### Picking out one of the crystals that contain nitrogen by its electron–phonon coupling constant

So here's the problem: of 9 crystals that contain nitrogen, which one has an electron–phonon coupling constant of 0.126, to within 0.020? We'll compute the electron–phonon coupling constant one candidate at a time, with r2SCAN in the unnamed plane-wave code. The table below lists the Drude plasma energy for every candidate, taken from earlier calculations.

```
candidate  structure  Drude plasma energy (eV)
Ta2VCN2           Pm                      3.50
Ti2CN          P-6m2                      4.30
LaZrN2          R-3m                      5.38
TaN            P-62m                      3.25
HfTaN2         P-6m2                      4.47
TiN        rock salt                      7.86
WN                Cm                      2.35
NbMoN           P3m1                      6.74
Ta2V2CN         P3m1                      4.29
```

The choice is guided by earlier results for crystals that contain nitrogen, in which a higher Drude plasma energy mostly came with a larger electron–phonon coupling constant.

For the first run we take Ta2VCN2 and get 0.405.

We're over the target, so the next candidate should have a lower Drude plasma energy. WN has 2.35 eV, and it comes out at 0.145.

This result falls within the tolerance, which makes this crystal the one being looked for.